We want to find, among 14 crystals that contain mercury, one with an elastic constant C11 of 223 GPa, give or take 5 GPa. Candidates are calculated one after another with PET-OMat-S in UPET.

We already have the volumes per atom of all the candidates from earlier work:

| candidate | volume per atom (Å³) |
|---|---|
| Cd2HgTe2S (P3m1) | 33.0 |
| Cd4HgTe5 (I-4) | 36.5 |
| MgZn2Hg2Te5 (I-4m2) | 33.4 |
| HgPd (P4/mmm) | 18.1 |
| Hg5TeSe4 (I-4m2) | 32.0 |
| Co3NiCu3Hg (P-6m2) | 12.5 |
| Ba2HgTeO6 (Fm-3m) | 15.8 |
| CdHgTeS (P3m1) | 31.6 |
| HgPb3Te4 (R-3m) | 33.8 |
| Ga2HgTe4 (I-4) | 33.8 |
| Zn3HgTe3Se (R3m) | 29.8 |
| Cd2Ni6HgPb3 (P-6m2) | 18.2 |
| BeHgS2 (P3m1) | 20.0 |
| HgPbTe2 (R-3m) | 32.2 |

Among crystals that contain mercury, a larger volume per atom has mostly gone with a lower elastic constant C11 in earlier results. We use this to choose the next candidate.

We start with BeHgS2, which gives 85 GPa. Too low, then, so we look for a smaller volume per atom and pick Co3NiCu3Hg (12.5 Å³). The result is 226 GPa. The result meets the target of 223 GPa, so this is the crystal we wanted.